Target: band gap of Si7SnC8 (Cm) at 1.763 eV ± 0.005 eV. Variable: biaxial strain in the (001) plane. Method GFN1-xTB, program tblite. Structures relaxed beforehand with PBEsol. Runs are available only at -1, -0.5, 0, +0.5 and +1 %.

Initial setting 0 %, result 1.835 eV. High by more than the tolerance. Second point at +1 %: 1.865 eV. Wrong way. Try −0.5 %: 1.808 eV. The last step helped but did not reach the target, so −1 % is next. It gives 1.761 eV. The result is close enough to 1.763 eV. Search ends. For reference: 1.763 eV exactly at about −0.979 % (interpolated).